For Li3In (Fm-3m), the strain along [110] under uniaxial stress is to be found at which the uniaxial stress equals 1.29 GPa within 0.10 GPa. To this end, a series of calculations is performed in SIESTA 5.4.2 with PBE. Runs were possible at -3, -1.5, +1.5 and +3 % only, and the discussion below is confined to these settings.

A first run is made at -3 %, yielding -0.81 GPa.
At +1.5 %, the calculation gives 0.57 GPa. This setting was selected because the preceding value was too low and because more stretching needs more tensile stress.
A straight line through the last two results reaches the target at about +3.8 %. The nearest available setting is +3 %, which gives 1.28 GPa.
With this result, the target of 1.29 GPa is met within the tolerance, and the search concludes after three runs.